The question for ZrTiMn2O6 (R3) is this: at which biaxial strain in the (0001) plane does its band gap come to 1.34 eV, within 0.01 eV? Calculations with PBE in CP2K will tell us. All crystal structures had first been relaxed with LDA, and the calculations were then carried out on those structures. The calculations, however, can be carried out only at -1.5, -0.75, 0, +0.75 and +1.5 %, so any answer has to come from among these settings.

At 0 %, the first calculation gives a value of 1.26 eV. The value is below the target, but from one run alone we cannot tell in which direction to go. A second run at −0.75 % gives 1.21 eV.

Fitting a straight line to the last two points, we expect the target at about +1.20 %, so the next run is at +1.5 %, the nearest available setting. It yields 1.34 eV. Since this is within the tolerance of the target, the search ends at this point.

The table below collects all of the runs just described, listed in the order in which they were carried out.

| strain (%) | band gap (eV) |
|---|---|
| 0 | 1.26 |
| −0.75 | 1.21 |
| 1.5 | 1.34 |